This problem asks for the pressure that brings the lattice parameter c of AlGa2AsP2 (P3m1) to 9.463 Å, within 0.010 Å. Each run is an SCAN calculation in GPAW 26.7.0. The settings for which runs can be made are limited to 0, 2, 4 and 6 GPa. Values between or beyond these cannot be calculated.

At 0 GPa, the first calculation yields 9.592 Å. The current value is too high. It is known that pressure usually shortens the lattice parameters, so the search continues with 2 GPa, which yields 9.522 Å.

Taking the last two runs and assuming a straight line, the target is expected near 3.7 GPa. The nearest possible setting is 4 GPa, and it gives 9.458 Å. The result agrees with the target of 9.463 Å within the tolerance, so the search is complete after three runs.